Matching a required maximum zone-centre phonon frequency without LO shift within crystals that contain barium

Which of 13 crystals that contain barium has a maximum zone-centre phonon frequency without LO shift of 176 cm⁻¹, to within 20 cm⁻¹? Each candidate is calculated in turn with PBEsol in VASP.

Earlier calculations give the following bulk modulus for the candidates:

| candidate | structure | bulk modulus (GPa) |
|---|---|---|
| BaZnAsF | P4/nmm | 56 |
| BaSrBi | Imm2 | 26 |
| BaCaLi2As2 | P-3m1 | 43 |
| Rb2BaMgP2O8 | P-3m1 | 78 |
| BaSi2 | P4_332 | 58 |
| BaGe2 | CdI2 type | 49 |
| BaSrF4 | P4/mmm | 67 |
| Ba3SnO | Pm-3m | 42 |
| BaMgS2 | R-3m | 58 |
| Ba2ScTaO6 | P4/mmm | 159 |
| Ba2AlSbO6 | Fm-3m | 162 |
| BaSn2PbO6 | P4/mmm | 156 |
| BaSr3O4 | Pm-3m | 88 |

Among crystals that contain barium, a higher bulk modulus has mostly gone with a higher maximum zone-centre phonon frequency without LO shift in earlier results. The search uses this to pick the next candidate.

The first candidate is BaMgS2, with a maximum zone-centre phonon frequency without LO shift of 261 cm⁻¹. As the result is too high, the search moves to a lower bulk modulus, choosing BaCaLi2As2 (43 GPa). This gives 395 cm⁻¹. Contrary to the rule of thumb, BaCaLi2As2 takes the value further from the target. Evidently the bulk modulus is not the only factor. As the result is too high, the search moves to a lower bulk modulus, choosing BaSrBi (26 GPa). This gives 110 cm⁻¹. The last two results, joined by a straight line, reach the target at a bulk modulus of approximately 30 GPa. The next candidate is therefore Ba3SnO (42 GPa), giving 165 cm⁻¹. This is the crystal that matches 176 cm⁻¹, so the search finishes here.